The question is which biaxial strain in the (001) plane gives Sr2MgWO6 (I4/m) a density of 6.39 g/cm³, to within 0.01 g/cm³. I answered it with PBEsol calculations in VASP 6.6.1. Runs are only available at -1, 0, +1 and +2 %.

Starting at 0 %: 6.47 g/cm³. So far the result is too high. Because stretching a crystal usually lowers its density, the setting moves to +2 %, which gives 6.31 g/cm³. Drawing a straight line through the last two results gives about +1.0 %. At +1 %, the closest setting, the result is 6.39 g/cm³. Close enough to 6.39 g/cm³, so that ends the search after three runs.

The table lists every run from above in the order it was made.

```
strain (%)  density (g/cm³)
0                      6.47
2                      6.31
1                      6.39
```